## Which biaxial strain in the (001) plane puts the density of BaSnF4 (P4/nmm) where I want it

I want to find the biaxial strain in the (001) plane at which the density of BaSnF4 (P4/nmm) reaches 5.28 g/cm³, within 0.01 g/cm³, using PBE+D3(BJ) calculations in GPAW. For this, I am restricted to runs at -2.4, -1.6, -0.8 and 0 %.

The first run, at 0 %, gives 5.25 g/cm³.

So far the result is too low. I know that stretching a crystal usually lowers its density, so the next setting to try was -0.8 %. It gave 5.28 g/cm³. This is within tolerance, so the search ends after two runs.